## Finding a crystal with a wanted surface energy among films with (11-20) faces

Here we look for a crystal with a surface energy of 1.84 J/m², within 0.04 J/m², among 9 films with (11-20) faces. One candidate at a time is calculated with PET-OMAD-S+D3(BJ) using UPET.

The table below collects the mean nearest-neighbour distance for all candidates, known from earlier calculations.

| candidate | crystal structure | film | mean nearest-neighbour distance (Å) |
|---|---|---|---|
| GaBPN(11-20) | R3m | 8.0 Å | 1.709 |
| AlP(11-20) | wurtzite | 11.6 Å | 2.328 |
| GaInO3(11-20) | R3c | 10.5 Å | 1.948 |
| ZnS(11-20) | wurtzite | 5.7 Å | 2.257 |
| Al3AsPN(11-20) | P3m1 | 3.7 Å | 2.089 |
| K4ZnAs2(11-20) | R-3m | 8.5 Å | 2.796 |
| CuScO2(11-20) | R-3m | 4.8 Å | 1.857 |
| ZnSe(11-20) | wurtzite | 4.0 Å | 2.364 |
| In2S3(11-20) | R-3 | 6.5 Å | 2.448 |

Earlier results for films with (11-20) faces show that those with a larger mean nearest-neighbour distance mostly have a lower surface energy. We can use this to guide the choice. Starting with ZnSe(11-20), the calculation yields 0.56 J/m². That falls short, so the next candidate is GaBPN(11-20), with a smaller mean nearest-neighbour distance of 1.709 Å. Its result is 1.86 J/m². Here we have found the crystal we wanted, after two runs.